The strain along [001] under uniaxial stress at which the transverse strain of Zn3Ni3Au2 (P-4m2) reaches 0.37 %, within 0.06 %, is determined from PBEsol calculations performed with Quantum ESPRESSO. Runs could be performed at -1.5, -0.75, +0.75 and +1.5 % only.

A value of 0.62 % results from the initial calculation at -1.5 %. The value obtained so far was too high. Since a crystal that is stretched in one direction usually shrinks across it, the search was moved to +0.75 %, where -0.28 % was obtained.

The target is estimated at roughly -0.88 % by a straight line through the last two points. The calculation is performed at the nearest available setting, -0.75 %, giving 0.33 %. The result falls within the tolerance, and the search was terminated at this point.